# Matching a target volume per atom within crystals of two elements

Using PBEsol+D3(BJ) in the unnamed code, we calculate the volume per atom of 10 crystals of two elements one by one until one reaches 14.3 Å³ within 0.4 Å³.

The following table lists the mean atomic mass, known beforehand for every candidate.

| candidate | structure | mean atomic mass (u) |
|---|---|---|
| GaAs | zinc blende | 72.32 |
| Ga3Se | P4mm | 72.03 |
| CaO | rock salt | 28.04 |
| Ta2Si | I4/mcm | 129.99 |
| HfN | NiAs type | 96.25 |
| CoO | rock salt | 37.47 |
| HfS2 | CdI2 type | 80.87 |
| MnS | zinc blende | 43.50 |
| SbAs | R3m | 98.34 |
| MnO | rock salt | 35.47 |

Earlier results for crystals of two elements show that those with a higher mean atomic mass mostly have a larger volume per atom. This guides the choice of candidates. For GaAs, the first candidate, we obtain a volume per atom of 22.0 Å³. The result exceeds the target. We therefore pick CaO, whose mean atomic mass is lower at 28.04 u, and obtain 13.2 Å³. From a linear estimate, the target lies at a mean atomic mass of about 33.58 u. Among the candidates left, MnO is closest with 35.47 u, giving 11.0 Å³. Against expectation from the mean atomic mass, the value for MnO lies further from the target. We carry on with the search. Since the value lies below the target, we choose a higher mean atomic mass and calculate MnS (43.50 u), which gives 14.4 Å³. This crystal meets 14.3 Å³, and the search concludes.